At which pressure does Zr2HfSiC4 (P3m1) have a mean nearest-neighbour distance of 2.063 Å? We accept a deviation of 0.002 Å. The calculations use r2SCAN in VASP 6.6.1. Only the settings 0, 2.5, 5 and 10 GPa can be used for the runs.

First we calculate at 0 GPa. This gives 2.074 Å.

The value so far is too high. Since pressure usually brings the atoms closer together, we move to 2.5 GPa. It gives 2.064 Å.

This is close enough to 2.063 Å. We stop after two runs.